## Adjusting the pressure to set the lattice parameter a of NiPd3Ge4 (Pm)

The search concerned NiPd3Ge4 (Pm): at which pressure would its lattice parameter a be 5.6881 Å, within 0.0060 Å? It was carried out with PBE in CP2K. Calculations could be performed at 0, 2.5, 5, 7.5 and 10 GPa, and at these settings alone.

Starting at 0 GPa, the calculation gave 5.7326 Å.

Because pressure usually shortens the lattice parameters, and the value up to this point was too high, 5 GPa was taken as the next setting. It yielded 5.6697 Å.

A straight line through the two most recent runs met the target at roughly 3.5 GPa. Since 2.5 GPa was the nearest available setting, it was taken next. It gave 5.6994 Å.

Although the target of 5.6881 Å lay between the results of the adjacent settings 2.5 GPa and 5 GPa, neither result fell within the tolerance. 2.5 GPa came closest, giving 5.6994 Å. Interpolating linearly between the two results, the target would have been reached at about 3.5 GPa.